I look for a maximum zone-centre phonon frequency without LO shift of 1005.82 cm⁻¹, within 40.00 cm⁻¹, among 14 crystals that contain nitrogen. The calculations are done with PET-MAD-S 1.6+D3(BJ) in UPET 0.3.1, one crystal at a time.

Earlier calculations give me the mean nearest-neighbour distance for each candidate, as follows.

| candidate | structure | mean nearest-neighbour distance (Å) |
|---|---|---|
| Zr3Si3N8 | P-6 | 1.83 |
| Sn2BrN | Pmn2_1 | 2.38 |
| Hf3Si3N8 | R3 | 1.80 |
| Si3Ge3N8 | R-3m | 1.87 |
| ScAlInN3 | I4mm | 2.07 |
| LuAgNF | R3m | 2.30 |
| AlBAsN | P-6m2 | 1.87 |
| HgH4C3I2N | P-1 | 1.56 |
| YGaIn2N4 | Cm | 2.06 |
| YSc2Al2N5 | R-3m | 2.16 |
| GaAlN2 | R-3m | 2.04 |
| AlB2PN2 | Cm | 1.58 |
| YAlGaN3 | P3m1 | 2.16 |
| AlBSbN | P-6m2 | 1.99 |

Earlier results tell me that, for crystals that contain nitrogen, the maximum zone-centre phonon frequency without LO shift mostly goes down when the mean nearest-neighbour distance goes up. This guides which candidate I try next. For YAlGaN3, the first candidate, I find 715.57 cm⁻¹. The value falls short, so I look for a smaller mean nearest-neighbour distance and pick YGaIn2N4, at 2.06 Å. Its result is 644.92 cm⁻¹. Contrary to what the rule of thumb suggests, YGaIn2N4 is further from the target than before. The mean nearest-neighbour distance alone does not settle the matter, so I go on. Since the value lies below the target, I choose a crystal with a smaller mean nearest-neighbour distance. This is Si3Ge3N8 (1.87 Å), which gives 945.51 cm⁻¹. From a linear estimate based on the last two results, the target should lie near a mean nearest-neighbour distance of 1.83 Å. The closest remaining candidate is Zr3Si3N8 (1.83 Å). It gives 995.16 cm⁻¹. That is within the tolerance, so this is the crystal I was looking for.